For Si5Ge2Sn (P3m1), the question is which pressure yields a volume per atom of 21.222 Å³, within 0.070 Å³. The answer is sought through PBEsol calculations performed with GPAW. The admissible settings are limited to 0, 2, 4 and 6 GPa.

At 0 GPa, the initial calculation yields 22.249 Å³. At this stage the result is too high. It is known that pressure lowers the volume per atom. The search therefore moves to 4 GPa, where the value is 21.232 Å³. This meets the target within the tolerance. The search concludes after two runs.